Here the question is which of 11 crystals that contain magnesium reaches a band gap of 0.943 eV, within 0.100 eV. The candidates are calculated with r2SCAN in GPAW 26.7.0, one at a time. These calculations start from structures that had been relaxed with PBEsol, not with the method used for the values themselves. Each candidate's mean atomic mass is known in advance. The values are as follows.

| candidate | structure | mean atomic mass (u) |
|---|---|---|
| MgCuSn | half-Heusler | 68.85 |
| MgAg2GeS4 | Ama2 | 55.11 |
| Mg3TeC | Pm-3m | 42.51 |
| Mg2Ag4Ge2Te5S3 | P1 | 84.97 |
| Mg4CdHgAs4 | Pm | 70.99 |
| MgZn2CdO4 | P3m1 | 41.43 |
| MgSnO2 | P-6m2 | 43.75 |
| Ca2MgZnPd | Imm2 | 55.25 |
| MgTa2O6 | P-42_1m | 53.58 |
| MgZnSn2O6 | R3 | 42.31 |
| MgZnO2 | R-3m | 30.42 |

Among crystals that contain magnesium, earlier results show a general pattern: where the mean atomic mass is higher, the band gap is mostly smaller. This helps guide the search.

We begin with MgZnO2. Its band gap comes out as 3.378 eV. This is above the target. A higher mean atomic mass should help. Ca2MgZnPd has a mean atomic mass of 55.25 u, and its result is 0.000 eV. A straight line through the last two results puts the target at a mean atomic mass of about 48.32 u. Of the remaining candidates, MgSnO2 comes nearest, with 43.75 u, and gives 0.000 eV. Below the target: a lower mean atomic mass is needed, and MgZn2CdO4, at 41.43 u, gives 0.916 eV. That is close enough to 0.943 eV, and the search ends with this crystal.